Here the task is to find which biaxial strain in the (0001) plane gives HfTe2 (CdI2 type) a density of states near the Fermi level of 0.26 states/eV per atom, within 0.01 states/eV per atom, and r2SCAN calculations in GPAW do the work. The crystal structures were relaxed beforehand with r2SCAN+D3(BJ), and these calculations start from those structures. What we have to work with is a fixed set of settings, namely -3.6, -2.4, -1.2 and 0 %.

Beginning at 0 %, the result is 0.16 states/eV per atom.

An extreme setting was tried first, and its value is too low. The search therefore moves to the remaining side, starting with -2.4 %, which yields 0.23 states/eV per atom.

Drawing a straight line through the last two points puts the target near -3.4 %, so we go to -3.6 %, the closest available setting, and get 0.26 states/eV per atom.

So we have hit the target of 0.26 states/eV per atom within the tolerance, and it took three runs in total.